The goal here is to find the pressure at which Rh2S3 (R-3c) has a maximum zone-centre phonon frequency without LO shift of 440.79 cm⁻¹, within 2.00 cm⁻¹. We answer this with PBE, using VASP 6.6.1. The runs can only be made at the following settings: 0, 1.5, 3 and 6 GPa.

The search begins with a run at 3 GPa, which gives 424.90 cm⁻¹.

We are below the target, but one run cannot tell us the direction. A second run at 6 GPa gives 439.46 cm⁻¹.

This meets the tolerance, and the search finishes.